Which share of Se replaced by S brings the elastic constant C13 of PtSeO (P3m1) to 43.2 GPa? We accept results within 0.6 GPa. Each run is done with the unnamed plane-wave code at the rVV10 level. Runs are only possible at 0, 25, 75 and 100 %.

Run 1 is at 100 % and gives 40.3 GPa. The opening run used one end of the settings. Its value is below what we want. Only the settings on one side can help now. With 75 %, the result is 43.0 GPa. The result falls within the tolerance. The search is done, with two runs in total.